## Locating a desired value of band gap among crystals that contain sulfur

To find which of 10 crystals that contain sulfur reaches a band gap of 1.805 eV to within 0.080 eV, candidates were calculated in turn using r2SCAN+D4 as implemented in the unnamed code.

Earlier calculations give the formation energy for each candidate, as shown below.

```
candidate   structure  formation energy (eV/atom)
Ag4Bi4Se7S        R3m                      -0.334
Ga2Au2Se3S       P3m1                      -0.171
Zn3Cd2SeS4      I-4m2                      -0.917
Ag3SI              R3                      -0.255
K3SI               R3                      -1.436
AgSbSeS           R3m                      -0.240
Be2GaCuS4       I-42m                      -1.015
AlAuS2       P6_3/mmc                      -0.918
Bi2SBr2O        P-4m2                      -0.851
Bi4SeS5            Pm                      -0.479
```

The choice was guided by earlier results for crystals that contain sulfur, in which a higher formation energy usually accompanied a smaller band gap. The search begins with Ga2Au2Se3S, which gives 0.000 eV. Too low a value calls for a lower formation energy, so Be2GaCuS4, with -1.015 eV/atom, follows and gives 2.486 eV. Drawing a straight line through the last two points suggests a formation energy of roughly -0.784 eV/atom, and Bi2SBr2O, at -0.851 eV/atom, is the closest candidate left. Its value is 1.541 eV. According to a linear estimate, the target corresponds to a formation energy of about -0.897 eV/atom. The candidate closest to this among those left is Zn3Cd2SeS4 (-0.917 eV/atom), with a result of 1.797 eV. The target is reached by Zn3Cd2SeS4, whose value is 1.797 eV.